Searching over strain along [010] under uniaxial stress for a target density in HfO2 (Pca2_1)

The aim here is to find the strain along [010] under uniaxial stress that gives HfO2 (Pca2_1) a density of 10.08 g/cm³, within 0.01 g/cm³. I ran the calculations with vdW-DF in SIESTA. The settings are limited to -3, -2, -1 and 0 %, so any run has to use one of them.

I started at 0 %, which gave 9.98 g/cm³. The current value is too low. Stretching a crystal usually lowers its density, so I chose -1 % as the next setting. It gave 10.02 g/cm³. Closer, but not yet there. Going further, to -2 %, gave 10.08 g/cm³. Since this lies within the tolerance, no further runs were needed. The search took three runs in total.

All runs mentioned so far are listed below in the order in which they were run.

| strain (%) | density (g/cm³) |
|---|---|
| 0 | 9.98 |
| -1 | 10.02 |
| -2 | 10.08 |